**Share of S replaced by Se needed for a chosen maximum zone-centre vibration frequency in Cu2HgSiS4 (I-42m)**

This search finds the share of S replaced by Se for which the maximum zone-centre vibration frequency of Cu2HgSiS4 (I-42m) equals 448 cm⁻¹ within 3 cm⁻¹. Calculations: PET-MAD-S 1.6, UPET 0.3.1. The search is limited to 0, 25, 50, 75 and 100 %. Runs at other settings are not possible.

At 75 %, the first run gives 443 cm⁻¹.
The result is below the target. A single run cannot tell the direction, so the next one is at 100 %. It gives 393 cm⁻¹.
Wrong direction. We switch to the other side, at 25 %, and obtain 474 cm⁻¹.
From the last two runs, a straight line hits the target at roughly 49 %. At 50 %, the closest setting, the result is 450 cm⁻¹.
That is close enough to 448 cm⁻¹. The search stops after four runs.